At what pressure does the density of Co3RuSi8 (R-3m) come to 5.384 g/cm³, within 0.010 g/cm³? I answered this with r2SCAN calculations in the unnamed plane-wave code. For this part of the report, the only settings that could be modelled were 0, 2.5, 5 and 7.5 GPa.

The first run, at 0 GPa, gives 5.318 g/cm³. It is known that pressure raises the density. As the result up to this point was too low, this pointed towards 5 GPa, which gave 5.450 g/cm³. A linear estimate based on the last two runs gives about 2.5 GPa. The nearest available setting is 2.5 GPa, and there the result is 5.386 g/cm³. The result is within the tolerance of the target, so the search finished after three runs.